**Control of mean nearest-neighbour distance in SrTiO3 (cubic perovskite) by biaxial strain in the (001) plane**

Using LAMMPS at the rigid-ion Morse level, we search for the biaxial strain in the (001) plane at which SrTiO3 (cubic perovskite) attains a mean nearest-neighbour distance of 2.1112 Å, to within 0.0040 Å. The settings considered here are limited to -4.5, -3, -1.5 and 0 %.

An initial run at -1.5 % yields 2.1040 Å.

The result to date is too low. It is established that stretching a crystal usually moves its atoms apart, so the search continues with 0 %, for which a value of 2.1238 Å is obtained.

Although the results for the adjacent settings -1.5 % and 0 % enclose the target of 2.1112 Å, neither is sufficiently close. The search therefore ends without a match, the best result being 2.1040 Å for -1.5 %. Interpolating linearly gives an estimate of roughly -1.0 %.